Picking out a crystal of wanted Young's modulus from crystals that contain indium

Which of 16 crystals that contain indium has a Young's modulus of 241.6 GPa, within 10.0 GPa? We calculate the Young's modulus one candidate at a time with PET-OMat-S in UPET. Earlier calculations give the formation energy of each candidate, listed below.

```
candidate        structure  formation energy (eV/atom)
In2AuSb2              C2/c                       −0.08
AlGa2In2Sb5          I-4m2                       −0.12
Al3InSb3As              Cm                       −0.18
In3Cu2Au2Sn           Pmm2                       −0.09
In4Sb2AsP               P1                       −0.15
ScAl2InN4           P4/mmm                       −0.83
Sc3Al2InN6              Cm                       −1.23
LiCe2ZnIn2           P-6m2                       −0.30
Li2AlInSeS3             P1                       −1.09
YSc2InN4                Cm                       −1.33
Y2ScInN4              R-3m                       −1.30
GaInPt        half-Heusler                       −0.48
In2AgAsSe2           I-4m2                       −0.36
YSc4InN6              P4mm                       −1.53
MgIn3Pt2               R3m                       −0.55
Ga5InSbAs2P3            Pm                       −0.29
```

Among crystals that contain indium, a higher formation energy has mostly gone with a lower Young's modulus in earlier results, and the search uses this as a guide. Starting from Li2AlInSeS3, the calculated Young's modulus is 49.7 GPa. Since the result falls short, the next pick has a lower formation energy: YSc2InN4 at −1.33 eV/atom, yielding 254.4 GPa. A straight line through the last two results puts the target at a formation energy of about −1.31 eV/atom. Of the candidates left, Y2ScInN4 comes nearest with −1.30 eV/atom, and it gives 242.0 GPa. With this result, the crystal that was looked for is found after three runs.